### Matching a wanted volume per atom within crystals that contain lanthanum

To find which of 15 crystals that contain lanthanum reaches a volume per atom of 22.8 Å³ within 0.6 Å³, the candidates are calculated in turn with LDA in Quantum ESPRESSO.

The search is guided by the mean atomic mass, which is known for each candidate and listed here.

\begin{tabular}{lrr}
\hline
candidate & structure & mean atomic mass (u) \\
\hline
KLaSn2O6 & P4/mmm & 51.1 \\
La2ScGaO6 & P4/mmm & 48.8 \\
LaNi2Si2 & I4/mmm & 62.5 \\
La5AlO9 & P3m1 & 57.7 \\
LaCu5 & P6/mmm & 76.1 \\
LaZn5 & P6/mmm & 77.6 \\
La2ScHf & Pmm2 & 125.3 \\
LaSc3B & Pm-3m & 56.9 \\
SrLaAlO4 & I4mm & 45.4 \\
LaSi & Pnma & 83.5 \\
La4PTe3 & Pm-3m & 121.2 \\
La2AlInO6 & R-3 & 51.6 \\
LaAlO3 & I4/mcm & 42.8 \\
RbLaO2 & R-3m & 64.1 \\
LaPd2As2 & I4/mmm & 100.3 \\
\hline
\end{tabular}

Previous results for crystals that contain lanthanum point to a common trend, in which candidates with a higher mean atomic mass mostly have a larger volume per atom. This trend is used to pick the next candidate. The first candidate is La4PTe3, with a calculated volume per atom of 30.6 Å³. The result is above the target. The search therefore moves to a crystal with a lower mean atomic mass, LaSi (83.5 u), which gives 24.2 Å³. By a straight line through the two latest results, the target lies near a mean atomic mass of 75.3 u. So next is LaCu5, at 76.1 u: 14.6 Å³. From the last two points, a straight line predicts a mean atomic mass of roughly 82.4 u. The nearest remaining crystal is LaZn5, with 77.6 u. It yields 16.7 Å³. With the results at hand and the rule that steered the search, a suitable crystal would have a mean atomic mass somewhere between 77.6 u and 83.5 u. Among the candidates not yet tried, none lies in that range, and the search is closed after four runs. For reference, the closest value found was 24.2 Å³, obtained for LaSi.